At what share of Se replaced by S does the mean nearest-neighbour distance of TiPtTeSe3 (single layer) come to 2.49 Å, within 0.01 Å? Calculations with PBEsol in the unnamed code answer this. The available settings are limited to 0, 33.3, 66.7 and 100 %.

The first run, at 33.3 %, gives 2.44 Å. Too low so far. To see which way the value moves, we make a second run at 100 %, which gives 2.39 Å. That moved away from the target. The next run is on the other side, at 0 %, and gives 2.50 Å. This is close enough to the target, and no further runs are needed. If we interpolate between the runs, the value would be exactly 2.49 Å at roughly 5.5 %.